Determination of the pressure at which Al4SbPS3 (P-6m2) attains a target density

It was to be determined at which pressure the density of Al4SbPS3 (P-6m2) comes to 3.12 g/cm³ within 0.02 g/cm³. Calculations were performed with the unnamed plane-wave code at the PBE level. No runs can be carried out except at 0, 2, 4 and 8 GPa.

At 4 GPa, a value of 3.29 g/cm³ was obtained in the first run.

So far the result is too high. It is known that pressure raises the density. Accordingly, 2 GPa is chosen as the next setting, and 3.21 g/cm³ is obtained.

A linear estimate from the two most recent runs gives about −0.2 GPa. Since 0 GPa is the nearest available setting, it was used. The result was 3.12 g/cm³.

This lies within the tolerance, and the search is ended.